Here we search among 10 crystals of space group I-4m2 for a volume per atom of 24.60 Å³. A result within 0.70 Å³ counts as a match. We calculate the candidates one after another with rev-vdW-DF2 in CP2K.

The following table gives the mean atomic mass of each candidate. These values are known before the search begins.

```json
[
  {"candidate": "ZrHfO4", "mean atomic mass (u)": 55.6},
  {"candidate": "Al2InAsN2", "mean atomic mass (u)": 45.3},
  {"candidate": "Ga2InP3", "mean atomic mass (u)": 57.9},
  {"candidate": "ZrHfSe4", "mean atomic mass (u)": 97.6},
  {"candidate": "Al2GaAs3", "mean atomic mass (u)": 58.1},
  {"candidate": "ZnPb2Te3", "mean atomic mass (u)": 143.8},
  {"candidate": "Hf2Si3Ge5", "mean atomic mass (u)": 80.4},
  {"candidate": "ZrHfS4", "mean atomic mass (u)": 66.3},
  {"candidate": "SiGe2", "mean atomic mass (u)": 57.8},
  {"candidate": "GeBi2Te4", "mean atomic mass (u)": 143.0}
]
```

Let us use what is already known about crystals of space group I-4m2. For these crystals, earlier results show that a higher mean atomic mass mostly comes with a larger volume per atom, and this helps us decide which candidate to try.

1. To begin, we calculate Al2GaAs3 and obtain a volume per atom of 23.63 Å³.
2. Too low, so next comes ZrHfS4 with a higher mean atomic mass of 66.3 u, giving 22.92 Å³.
3. The result for ZrHfS4 moved away from the target, against the rule of thumb. So the mean atomic mass is not all that matters here. We continue the search. Since the value is too low, a crystal with a higher mean atomic mass is chosen next. This is Hf2Si3Ge5, with 80.4 u, and it gives 24.75 Å³.

The result for Hf2Si3Ge5, 24.75 Å³, meets the target of 24.60 Å³. The search is finished after three runs.